This section determines the strain along [010] under uniaxial stress for which CsCdI2Br (Pmmm) has a volume per atom of 36.16 Å³, with a tolerance of 0.03 Å³. The calculations were done with CP2K at the LDA level. Settings other than -1.2, 0, +1.2 and +2.4 % cannot be run.

At 0 %, the calculated value is 36.38 Å³. The current result is too high. Since stretching a crystal usually gives it more volume, the next run uses -1.2 %, on the side this indicates. It gives 36.18 Å³. This meets the target of 36.16 Å³ within the tolerance, and the search stops here.